Finding a target mean nearest-neighbour distance among crystals that contain iron

Which of 10 crystals that contain iron has a mean nearest-neighbour distance of 2.4472 Å, within 0.0100 Å? We calculate the mean nearest-neighbour distance with PET-OMat-S in UPET, one candidate at a time. For every candidate, we already know the mean atomic mass, listed here:

```
candidate,structure,mean atomic mass (u)
FeCo3,P-3m1,58
Fe4CoNi2Pd,Amm2,63
FeCo2Ni,C2/m,58
MnFe3Pt4,I4/mmm,125
GaFe2Co,F-43m,60
Mn3Fe7Co4,P4/mmm,57
FeCo,C2/m,57
CsLaTaFeO6,F-43m,60
InFe2Co4Ge,P4/nmm,67
Ga2Fe3Co3C,P4mm,55
```

Earlier results for crystals that contain iron guide the search. In these crystals, the mean nearest-neighbour distance is mostly larger when the mean atomic mass is higher.

A first calculation for GaFe2Co yields 2.4683 Å. The result lies above the target. We therefore turn to Mn3Fe7Co4, whose mean atomic mass of 57 u is lower, and obtain 2.4466 Å. So the search ends here, with the crystal it looks for.